Screening crystals of space group I4mm for a given density

To find which of 10 crystals of space group I4mm has a density of 6.96 g/cm³ within 0.20 g/cm³, we run LDA calculations in VASP 6.6.1, one candidate at a time.

Below we list the mean atomic mass, which is already available for all candidates.

```
candidate   mean atomic mass (u)
TaVO5                      44.56
Ti2VC2N                    30.78
InBiTeO2                   96.68
RbBaLi2Se4                 69.07
SrPdGe3                    82.39
Ge4SnTe2S3                 76.06
Fe2Co2Ni                   57.65
RbCaLi2Se4                 56.91
In4BiSb3                  129.19
RbSrLi2Se4                 62.86
```

The choice is guided by earlier results for crystals of space group I4mm: those whose mean atomic mass is higher mostly have a density that is higher.

1. The search opens with Ge4SnTe2S3, and its density is 5.55 g/cm³.
2. The value falls short, so we move to InBiTeO2, with a higher mean atomic mass of 96.68 u, and obtain 8.77 g/cm³.
3. A straight line through the last two results puts the target at a mean atomic mass of about 85.09 u. Of the remaining candidates, SrPdGe3 (82.39 u) comes closest, and it gives 6.90 g/cm³.

So this crystal is the one sought, found in three runs.